This section determines, by PBE calculations in GPAW, the pressure that brings the mean nearest-neighbour distance of Cu4SiCO6 (C2) to 1.607 Å with a tolerance of 0.001 Å. The set of permitted settings is limited to 0, 2, 4 and 8 GPa, and any run must use one of these.

Run one is made at 0 GPa and gives 1.613 Å.

The value so far is too high. Since pressure usually brings the atoms closer together, the next setting lies on the side this indicates, and 2 GPa gives 1.607 Å. This falls within tolerance, so the search is complete after two runs.